### Search for a target electron affinity in a set of films with (11-20) faces

The aim is to find, among 10 films with (11-20) faces, a crystal whose electron affinity is 1.761 eV to within 0.040 eV. Candidates are calculated one after another using PBE+D3(BJ) in GPAW 26.7.0. Prior to these calculations, all structures were relaxed using PBEsol. The table below lists the band gap of each candidate, taken from previous calculations.

| candidate | crystal structure | film | band gap (eV) |
|---|---|---|---|
| MgCdTe2(11-20) | P3m1 | 9.1 Å | 2.11 |
| GaAlP2(11-20) | P3m1 | 3.8 Å | 2.11 |
| BiP(11-20) | R3m | 12.2 Å | 0.17 |
| BeCdSeS(11-20) | R3m | 3.9 Å | 3.00 |
| AlGa2As2P(11-20) | P3m1 | 7.9 Å | 1.09 |
| Ca2BrCl3(11-20) | P-6m2 | 4.7 Å | 4.72 |
| MgZn2Te3(11-20) | P3m1 | 8.7 Å | 2.07 |
| LiInTe2(11-20) | P3m1 | 4.5 Å | 2.14 |
| AlGaSbP(11-20) | P3m1 | 4.1 Å | 1.60 |
| ZnHgSe2(11-20) | P3m1 | 8.3 Å | 1.31 |

The selection is guided by a trend seen in earlier results for films with (11-20) faces: those with a larger band gap tend to have a smaller electron affinity.

1. The first result, for ZnHgSe2(11-20), is 4.306 eV.
2. Since the value exceeds the target, the next candidate has a larger band gap. This is Ca2BrCl3(11-20) (4.72 eV), which yields 1.788 eV.

This candidate satisfies the target within the tolerance, which completes the search after two runs.